Which of 9 crystals that contain silver has an effective electron mass of 0.098 mₑ, within 0.020 mₑ? We compute the effective electron mass one candidate at a time with PBEsol in the unnamed code.

Below are the minimum direct gaps of the candidates, as found in earlier calculations.

| candidate | structure | minimum direct gap (eV) |
|---|---|---|
| Al2CuAgTe4 | I-42m | 0.6 |
| AgHgAsS3 | Cc | 1.2 |
| Rb5AgTe3 | P-62m | 1.1 |
| CuAg2PS4 | I-4 | 1.2 |
| Cs2InAgCl6 | Fm-3m | 0.8 |
| BeAg2SnS4 | I-4 | 0.8 |
| Ag5S4NCl2 | Amm2 | 0.8 |
| Zn2AlAgSe4 | I-42m | 1.0 |
| ThCuAgS3 | Cmcm | 1.7 |

For crystals that contain silver, earlier results mostly pair a larger minimum direct gap with a larger effective electron mass, and this guides the search.

For Cs2InAgCl6, the first candidate, the result is 0.259 mₑ.

Since the value is too high, we pick Al2CuAgTe4 with its smaller minimum direct gap (0.6 eV) and obtain 0.095 mₑ.

The result is within tolerance, so this is the crystal sought, and the search ends after two runs.